### Picking a crystal with a set Young's modulus from crystals of space group R-3m

Which of these 11 crystals of space group R-3m has a Young's modulus of 97 GPa, give or take 9 GPa? One candidate at a time, SevenNet-l3i5 calculations in SevenNet answer that. Based on earlier calculations, the candidates have the following mean nearest-neighbour distance:

```
candidate	mean nearest-neighbour distance (Å)
Hf2Cr3CN4	2.147
Li4Cd2SnPb	2.900
SrPbF4	2.544
Mg3ZnSi4N8	1.993
GaAgO2	2.051
ScAlSiO	2.124
Zr3Hf2O10	2.205
TiNiSi4	2.403
AlCuSe2	2.345
Lu4Zn2CuIr	2.939
InCd2N	2.576
```

Among crystals of space group R-3m, a larger mean nearest-neighbour distance mostly goes with a lower Young's modulus, at least in earlier results. That is a useful guide here.

First up is Hf2Cr3CN4, which gives 266 GPa.

Since the result is above the target, I picked InCd2N, with a larger mean nearest-neighbour distance of 2.576 Å, and got 41 GPa.

From a linear estimate, the target should be near a mean nearest-neighbour distance of 2.469 Å. Among the remaining crystals, TiNiSi4 (2.403 Å) is closest and gives 95 GPa.

This crystal matches 97 GPa within tolerance, which ends the search.